**Pressure required for a target mean nearest-neighbour distance of MgCdSn2O6 (R3)**

Target: a mean nearest-neighbour distance of 2.083 Å for MgCdSn2O6 (R3), within 0.002 Å, set by pressure. Runs use SevenNet-l3i5 in SevenNet 0.13.0. Settings other than 0, 2.5, 5 and 10 GPa are not available.

A first run at 10 GPa yields 2.056 Å. So far the value is too low, and pressure usually brings the atoms closer together. This points to 5 GPa, which gives 2.074 Å.

The last two runs, joined by a straight line, reach the target at about 2.5 GPa. The run at 2.5 GPa, the nearest setting, yields 2.084 Å. This meets the target within the tolerance, and no further runs are needed.